We look for a net spin moment per atom of 0.591 μB, within 0.040 μB, among 12 crystals of space group P4/nmm. Each candidate is calculated in turn with PBE in CP2K. Before these calculations, the structures had been relaxed with PBEsol.

The table below collects the density of states near the Fermi level for every candidate, as found in earlier calculations.

\begin{tabular}{lr}
\hline
candidate & DOS within 0.2 eV of the Fermi level (states/eV per atom) \\
\hline
NiCu & 1.03 \\
Mn2Sb & 0.84 \\
LaCrBiO & 0.52 \\
VMnAs & 0.93 \\
LaCrAsO & 0.31 \\
LaCrSbO & 0.38 \\
YCrAsS & 0.23 \\
LaCrAsS & 0.22 \\
CeRuPO & 0.27 \\
MnCdBi2 & 0.64 \\
LaCrPO & 0.30 \\
YFeAsO & 0.47 \\
\hline
\end{tabular}

Among crystals of space group P4/nmm, a higher density of states near the Fermi level has mostly gone with a larger net spin moment per atom in earlier results. The search uses this to pick candidates.

1. The search begins with LaCrBiO, whose net spin moment per atom is 0.741 μB.
2. Since the value lies above the target, we take LaCrSbO, whose density of states near the Fermi level is lower at 0.38 states/eV per atom. Its result is 0.673 μB.
3. Above the target. Next is LaCrAsO, with a density of states near the Fermi level of 0.31 states/eV per atom, which is lower. The calculation gives 0.603 μB.

That matches the target 0.591 μB within the tolerance, and the search ends after three runs.